Which of 11 crystals that contain selenium has an effective hole mass of 0.43 mₑ, to within 0.03 mₑ? The effective hole mass is obtained candidate by candidate from GLLB-SC calculations in GPAW. The crystal structures were relaxed beforehand with rev-vdW-DF2. Each candidate's minimum direct gap has been determined in earlier calculations. The values are as follows.

| candidate | structure | minimum direct gap (eV) |
|---|---|---|
| Ge2SbAsSe5 | P3m1 | 0.42 |
| WMoSe4 | P-6m2 | 1.65 |
| W3MoSe8 | Pmm2 | 1.56 |
| AlInTeSe | P3m1 | 1.14 |
| Ge2SeS | P2_1/m | 1.80 |
| Sn4TeSe2S | Pm | 1.22 |
| PtSn2SeS5 | P3m1 | 1.86 |
| PdPtSe2S2 | Pc | 1.24 |
| Mo2SeS3 | P3m1 | 1.55 |
| GeSnBi4Se8 | C2/m | 0.70 |
| Sn2SeS3 | P3m1 | 1.78 |

The choice of candidates rests on a trend seen in earlier results for crystals that contain selenium, where a larger minimum direct gap mostly comes with a larger effective hole mass.

Calculated first, PdPtSe2S2 has an effective hole mass of 0.70 mₑ.

Since the result is too high, AlInTeSe is chosen next for its smaller minimum direct gap (1.14 eV). Its calculation yields 0.36 mₑ.

A straight line through the last two results places the target at a minimum direct gap of about 1.16 eV. Of the remaining candidates, Sn4TeSe2S comes closest (1.22 eV) and gives 0.42 mₑ.

With its result inside the tolerance, this crystal is the one sought, and no further candidates are examined.